# Finding a crystal with the right Debye temperature among crystals of three elements

Our goal is to find, among 10 crystals of three elements, a crystal with a Debye temperature of 485 K, to within 10 K. The Debye temperature is calculated with PET-OMat-S in UPET 0.3.1, one candidate at a time. From earlier calculations, we already know the mean nearest-neighbour distance of each candidate:

```
candidate         mean nearest-neighbour distance (Å)
Ga3InSb4 (P-43m)                                2.725
TiMoN (I4_1md)                                  2.036
HfSi2C3 (P3m1)                                  1.945
Ge3SeS2 (P2/m)                                  2.743
Mg3CdGe2 (Pn-3m)                                2.801
Mn2Co5Pt3 (P3m1)                                2.497
Mg5Se3S2 (I-4m2)                                2.527
YCoGe5 (P4/mmm)                                 2.624
YZn4Al8 (I4/mmm)                                2.692
Zn3TeN4 (Pmn2_1)                                2.001
```

Earlier results give a useful rule for crystals of three elements: where the mean nearest-neighbour distance is larger, the Debye temperature is mostly lower. We let this guide the choice.

Starting with Mg5Se3S2, the Debye temperature is 279 K. This is below the target. The next crystal is HfSi2C3, whose mean nearest-neighbour distance of 1.945 Å is smaller. It gives 505 K. If we draw a straight line through the last two points, the target sits near a mean nearest-neighbour distance of 1.997 Å. The nearest remaining candidate is Zn3TeN4, at 2.001 Å, which gives 482 K. That matches the target of 485 K, and we can stop after three runs.